Here we look for a pressure that brings the mean nearest-neighbour distance of ScNbO4 (P-4m2) to 2.005 Å. The tolerance is 0.001 Å. The runs use PBE in GPAW. Keep the available settings in mind. They are 0, 4, 8 and 16 GPa, and nothing in between.

At 0 GPa, the first run gives 2.009 Å. The last value was too high. Since pressure usually brings the atoms closer together, the right move is toward 4 GPa. The result there is 2.005 Å. This is close enough to the target of 2.005 Å, and we stop after two runs.